A crystal is sought among 12 crystals of space group R3m that contain antimony whose density of states near the Fermi level lies within 0.030 states/eV per atom of 0.518 states/eV per atom. The candidates are calculated in turn with r2SCAN, run in GPAW 26.7.0. Values of volume per atom, known from earlier calculations, are as follows for each candidate.

| candidate | volume per atom (Å³) |
|---|---|
| VGe2Sb | 20.000 |
| Ti2CoRuSb2 | 17.933 |
| CuSbS2 | 22.005 |
| TlCdSbS | 31.274 |
| InBSb2 | 26.016 |
| AuSbTeSe | 25.231 |
| In2AuSn2Sb | 27.588 |
| TaGe2Sb | 20.750 |
| NbGe2Sb | 20.695 |
| AlBSbAs | 21.168 |
| AlBSb2 | 23.619 |
| GaInSb2 | 31.803 |

For crystals of space group R3m that contain antimony, earlier results suggest that a larger volume per atom usually comes with a lower density of states near the Fermi level, so the choice follows that trend.

The calculation for AlBSbAs, the first candidate, gives a density of states near the Fermi level of 0.127 states/eV per atom. The result is below the target. The next candidate should have a smaller volume per atom, and Ti2CoRuSb2 (volume per atom 17.933 Å³) gives 0.842 states/eV per atom. The last two points, taken on a straight line, give about 19.399 Å³ as the volume per atom for the target. The nearest remaining crystal is VGe2Sb, at 20.000 Å³, and it yields 0.757 states/eV per atom. This is too high, so a crystal with a larger volume per atom is taken next: TaGe2Sb, with 20.750 Å³. It gives 0.532 states/eV per atom. This matches the target of 0.518 states/eV per atom within the tolerance. The crystal sought has been found.